Here we look for a strain along [100] under uniaxial stress that brings the minimum direct gap of KHf2BiO6 (Pmm2) to 3.44 eV. The tolerance is 0.02 eV. The runs use PBE in SIESTA 5.4.2. The crystal structures were relaxed beforehand with a different method, PBEsol. Keep the available settings in mind. They are -1.5, 0, +1.5 and +3 %, and nothing in between.

Our first setting is 0 %. It gives 3.38 eV. Too low. We do not yet know which way the setting should move. A second run at +1.5 % gives 3.29 eV. Using a straight line through the last two runs, we expect the target near -1.0 %. The closest setting is -1.5 %, and it gives 3.48 eV. Neither -1.5 % nor 0 % gives a result within the tolerance. These two settings sit next to each other, and 3.44 eV lies between what they give. So there is no setting left to try. The nearest result comes from -1.5 %: 3.48 eV. Joining the two results with a straight line gives about -0.9 % for the target.

The table below lists all of these runs, in the order they were made.

| strain (%) | minimum direct gap (eV) |
|---|---|
| 0 | 3.38 |
| 1.5 | 3.29 |
| -1.5 | 3.48 |